The aim is the biaxial strain in the plane normal to [001] giving HfO2 (fluorite) a shortest interatomic distance of 2.183 Å, within 0.006 Å, found by LDA calculations in the unnamed code. The runs are restricted to -2.5, -1, -0.5, 0, +0.5 and +3 %.

A first calculation at 0 % yields 2.166 Å. The result is too low, and because stretching a crystal usually moves its atoms apart, the correction points toward +3 %. The run there gives 2.201 Å. A straight line through the last two runs reaches the target at about +1.46 %, and the nearest available setting, +0.5 %, gives 2.171 Å. No available setting reaches the target of 2.183 Å. The neighbouring settings +0.5 % and +3 % give results on either side of it, but neither lies within the tolerance. The closest is +0.5 %, with 2.171 Å, and a straight line between the two results reaches the target at about +1.50 %.